### Finding the strain along [111] under uniaxial stress that gives TaC (rock salt) its target density

Task for TaC (rock salt): tune the strain along [111] under uniaxial stress until the density hits 14.38 g/cm³, within 0.01 g/cm³. All runs use PBE in VASP 6.6.1. The only settings we can calculate are -3, -2, -1 and 0 %.

First run at 0 %: 14.26 g/cm³. The value so far is too low. Since stretching a crystal usually lowers its density, the next run moves to −2 %, which gives 14.39 g/cm³.

That lies close enough to 14.38 g/cm³, and the search ends after two runs. For exactly 14.38 g/cm³, interpolation between runs suggests about −1.85 %.